# A search among crystals of four elements for a chosen shear modulus

The question was which of 12 crystals of four elements has a shear modulus of 61.4 GPa, within 2.0 GPa. The shear modulus had to be calculated with PET-OMat-S in UPET 0.3.1 for one candidate at a time.

The following table gives the volume per atom of the candidates, taken from earlier calculations.

```
candidate    structure  volume per atom (Å³)
TiAl3Co3W        P-4m2                13.331
Pd2Sb2PI          P2_1                22.795
K2Hg3Ge2Te8         C2                38.906
GaPb2SbO6       P4/mmm                13.045
Ta2Nb2WSi5        R-3m                16.926
La2ZnCu2Sn          Pc                23.162
In8Co2AgAu        P422                20.833
Li2ZrMoO6           R3                10.998
Ca6BiSbN2        Fm-3m                23.471
Ga3In2Sb4As         Cm                31.115
Ce4CdCu2Au        Pmmm                22.451
Fe3CoSe2S2          Pm                13.477
```

In earlier results for crystals of four elements, the volumes per atom and shear moduli mostly move in opposite directions, a larger volume per atom going with a lower shear modulus. I used this when choosing among the candidates.

For La2ZnCu2Sn, the first candidate, the result was 19.5 GPa.

To bring the value up, the next crystal needed a smaller volume per atom. I took Li2ZrMoO6, with 10.998 Å³, and the result was 61.0 GPa.

That result identifies the crystal I was looking for, and no further candidates were examined.